The question was which strain along [010] under uniaxial stress gave AlGaInP3 (Cm) a band gap of 1.43 eV, within 0.01 eV. It was answered with calculations using PBE in Quantum ESPRESSO. Calculations could be carried out only at -4.5, -3, -1.5 and 0 %.

At -4.5 %, the first run gave 1.23 eV.

The first run sat at one end of the range of settings and fell short of the target. With settings left on one side only, -1.5 % was chosen next. It gave 1.43 eV. This was within the tolerance of the target, and the search ended after two runs.